There are 13 crystals of space group R3m to choose from. We want one whose maximum zone-centre phonon frequency without LO shift is 272 cm⁻¹, to within 20 cm⁻¹. The maximum zone-centre phonon frequency without LO shift is calculated for each candidate in turn, with the chgnet package at the CHGNet 0.3.0 level.

Earlier calculations give the volume per atom of each candidate. The table below lists them.

| candidate | volume per atom (Å³) |
|---|---|
| AlInAs2 | 26.287 |
| AlBAsN | 13.053 |
| MgGaInO4 | 12.137 |
| Cd2TeSe | 32.852 |
| GeTe | 27.154 |
| ZnAlGaO4 | 10.689 |
| NiBiO3 | 12.255 |
| GaInSb2 | 33.127 |
| Hg2TeSe | 33.707 |
| ZnHgSeS | 25.348 |
| CdHgTeSe | 33.218 |
| Zn2TeSe | 26.597 |
| GaInP2 | 23.113 |

Earlier results for crystals of space group R3m show a trend. Those with a larger volume per atom mostly have a lower maximum zone-centre phonon frequency without LO shift. We use this to guide the choice.

First up is Hg2TeSe, with a maximum zone-centre phonon frequency without LO shift of 102 cm⁻¹. The value falls short. Zn2TeSe has a smaller volume per atom, namely 26.597 Å³. We calculate it and get 166 cm⁻¹. A linear estimate from the last two points suggests a volume per atom near 14.821 Å³. The closest remaining crystal is AlBAsN, at 13.053 Å³. The result is 649 cm⁻¹. From a linear estimate, the target sits at a volume per atom of about 23.625 Å³. GaInP2 (23.113 Å³) is the closest candidate left. We get 261 cm⁻¹. This crystal matches the target within the tolerance. The search is done.